# Selection by elastic constant C33 among crystals of space group I4/m

Which of 11 crystals of space group I4/m has an elastic constant C33 of 97.33 GPa, within 10.00 GPa? To answer this, the elastic constant C33 is computed for each candidate in turn, with PET-OMat-S in UPET.

The formation energy of each candidate, known from earlier calculations, is listed in the following table.

| candidate | formation energy (eV/atom) |
|---|---|
| In6TeSe2S12 | -0.34 |
| Al2TeSe4 | -0.62 |
| Ag4TeS5 | 0.03 |
| CoNi4Si10 | -0.39 |
| Sc4AlN5 | -1.75 |
| Li4GaH4 | -0.24 |
| Sc4GaN5 | -1.55 |
| Sc4InN5 | -1.50 |
| Hf5Se4 | -0.95 |
| B2Te5 | 0.20 |
| LuSc4N5 | -1.95 |

For crystals of space group I4/m, a higher formation energy has in earlier results usually been accompanied by a lower elastic constant C33. The next candidate was selected accordingly.

Ag4TeS5 is calculated first and gives 130.68 GPa. The result lies above the target, so B2Te5, whose formation energy is higher at 0.20 eV/atom, is calculated next. It yields 96.57 GPa. This crystal is therefore the one sought.